Selecting from crystals of space group I-42m by volume per atom

The task is to find, among 14 crystals of space group I-42m, a crystal whose volume per atom is 21.786 Å³, to within 0.800 Å³. Each candidate is calculated in turn with PBEsol in VASP. We start from the mean atomic mass, which is known for all candidates. It is listed here:

| candidate | mean atomic mass (u) |
|---|---|
| Cu3BiS4 | 66 |
| AlGa3P4 | 45 |
| Cs3TaO8 | 59 |
| LiScZr2O6 | 33 |
| ZnAg2SnTe4 | 114 |
| ZrTl2NiTe4 | 134 |
| Al2GaInSb4 | 91 |
| ZrHfNb2O8 | 49 |
| Y2ZrPbO6 | 57 |
| Na2CdSnS4 | 51 |
| Ga4As3P | 67 |
| BaSc2ZrO6 | 41 |
| Ca2GaAgTe4 | 96 |
| NiPb3P4 | 101 |

In earlier results for crystals of space group I-42m, the mean atomic mass and the volume per atom have mostly risen together, so that a higher mean atomic mass usually means a larger volume per atom. We follow this pattern when choosing the next candidate.

The first candidate is ZrTl2NiTe4, with a volume per atom of 28.848 Å³.

This is too high, so a crystal with a lower mean atomic mass comes next: NiPb3P4, with 101 u. It gives 24.863 Å³.

Joining the last two results with a straight line points to a mean atomic mass near 76 u. The closest remaining candidate is Ga4As3P, at 67 u, which yields 21.985 Å³.

That is close enough to 21.786 Å³, and the search ends with this crystal.